## Which strain along a shortest lattice vector under uniaxial stress yields the wanted electron affinity in BiSb5Te9 (single layer)

At what strain along a shortest lattice vector under uniaxial stress does the electron affinity of BiSb5Te9 (single layer) reach 4.54 eV, within 0.01 eV? Calculations with PBE in VASP answer this. The available settings are 0, +0.5, +1 and +2 %. No others can be computed.

The first run, at +0.5 %, gives 4.43 eV.

This is too low. With a single run the direction is unknown, so we test +2 % and get 4.54 eV. This is within the tolerance. The search ends.